### Finding the right strain along [11-20] under uniaxial stress for a chosen transverse strain in Mg2Zn2CdO5 (R3m)

At which strain along [11-20] under uniaxial stress does the transverse strain of Mg2Zn2CdO5 (R3m) reach 0.70 %, within 0.07 %? Calculations with SevenNet-0+D3(BJ) in SevenNet 0.13.0 can answer this. Runs were possible at a fixed set of settings only. These were -2, -1, +1 and +2 %.

We start at -1 %. The result is 0.35 %. The current value is too low. Here the physics helps, since a crystal that is stretched in one direction usually shrinks across it. The next setting is therefore -2 %. It gives 0.70 %. The result at -2 %, 0.70 %, is within range of 0.70 %. So -2 % is the answer, after two runs.